Calculations with PET-OMat-S in UPET are used to find the biaxial strain in the (010) plane at which the volume per atom of AlGa6InN8 (Pm) is 12.17 Å³, within 0.02 Å³. Within the present scheme, calculations are possible exclusively at -1, -0.5, 0, +0.5 and +1 %.

The first run, at 0 %, gives 12.10 Å³. The current value is too low. It is known that stretching a crystal usually gives it more volume. The search therefore moves to +1 %, which yields 12.27 Å³. The straight line through the two most recent results meets the target at roughly +0.41 %. At +0.5 %, the nearest setting that can be used, the calculation gives 12.18 Å³. With this result inside the tolerance, the search ends.